# Searching crystals with the rock-salt structure for a wanted mean nearest-neighbour distance

The question was which of these 17 crystals with the rock-salt structure has a mean nearest-neighbour distance of 2.2080 Å, give or take 0.0400 Å. I ran the candidates one by one with SevenNet-l3i5 in SevenNet 0.13.0.

These are the known mean atomic masses of the candidates:

| candidate | mean atomic mass (u) |
|---|---|
| InAs | 94.9 |
| LuS | 103.5 |
| AgBr | 93.9 |
| GdP | 94.1 |
| BaS | 84.7 |
| ScN | 29.5 |
| CdSe | 95.7 |
| CuO | 39.8 |
| BP | 20.9 |
| CaS | 36.1 |
| MgS | 28.2 |
| TiN | 30.9 |
| SrS | 59.8 |
| ZrC | 51.6 |
| NdO | 80.1 |
| ZnO | 40.7 |
| ScS | 38.5 |

Earlier results help here. For crystals with the rock-salt structure, those with a higher mean atomic mass mostly show a larger mean nearest-neighbour distance. So the mean atomic mass guides the search.

The first candidate was CaS. Its mean nearest-neighbour distance came out at 2.8585 Å. The result was above the target. So I went to a lower mean atomic mass and chose BP (20.9 u). That gave 2.2006 Å. This one fits, so I stopped here.